The aim is to identify, among 9 crystals of space group R3m, a crystal with a maximum zone-centre phonon frequency without LO shift of 375.65 cm⁻¹ within 20.00 cm⁻¹, calculating the maximum zone-centre phonon frequency without LO shift of one candidate after another with SevenNet-l3i5 in SevenNet. The following table lists the candidates with the mean atomic mass of each, taken as known.

| candidate | mean atomic mass (u) |
|---|---|
| MgHfZn3O6 | 45 |
| Ti2VMo2N5 | 41 |
| Ga2CO | 42 |
| TaVSiC | 68 |
| HfSiC2 | 58 |
| Al2CO | 20 |
| AlNiPtIr | 118 |
| In2CO | 64 |
| AlInAs2 | 73 |

The choice is guided by earlier results for crystals of space group R3m, in which the maximum zone-centre phonon frequency without LO shift mostly falls as the mean atomic mass rises.

First to be calculated is In2CO, which comes out at 622.97 cm⁻¹.

That is too high, so a crystal with a higher mean atomic mass is chosen next: AlNiPtIr, whose mean atomic mass is 118 u. It gives 379.58 cm⁻¹.

The value is close enough to the target of 375.65 cm⁻¹, so the search ends with this crystal.